### Finding the share of Ta replaced by Nb that gives Ta (bcc) a target density

For Ta (bcc), the share of Ta replaced by Nb is varied until the density reaches 8.8 g/cm³ within 0.4 g/cm³. All runs use PET-OMAD-S in UPET 0.3.1. Calculations can be performed at 0, 25, 50, 75 and 100 % only.

At 50 %, the first run yields 12.9 g/cm³. The result lies above the target. To find the direction, a second run at 100 % is needed, and it gives 8.8 g/cm³. The result matches the target 8.8 g/cm³ within the tolerance, so no further runs are needed.